# Which biaxial strain in the (010) plane gives ZrTi3Si3Ge (Pm) the wanted mean nearest-neighbour distance

The question here is which biaxial strain in the (010) plane brings the mean nearest-neighbour distance of ZrTi3Si3Ge (Pm) to 2.5551 Å, within 0.0010 Å. I ran PBE in CP2K to find it. The available runs cover -1.5, -0.75, 0, +0.75 and +1.5 % and nothing in between.

Starting at 0 %, I obtain 2.5504 Å. At this point the value was too low, and it is known that stretching a crystal usually moves its atoms apart. Following that, I tried +0.75 %, which gave 2.5556 Å. That is within the tolerance, so I ended the search here after two runs. By interpolation between runs, the value would be exactly 2.5551 Å at about +0.678 %.